This entry tracks the search for the biaxial strain in the (10-10) plane that brings the volume per atom of PtPb (NiAs type) to 22.024 Å³, within 0.020 Å³, using PBEsol calculations in VASP 6.6.1. Keep in mind that results exist only at -1, -0.5, 0, +0.5 and +1 %.

The first run, at 0 %, gives 21.942 Å³. So far the result is too low. We know that stretching a crystal usually gives it more volume, so the search moves to +1 %. That run gives 22.104 Å³.

Going by a straight line through the last two runs, the target should be at about +0.51 %. Running at the nearest setting, +0.5 %, gives 22.026 Å³. This lands within the tolerance around the target of 22.024 Å³, so no further runs are needed.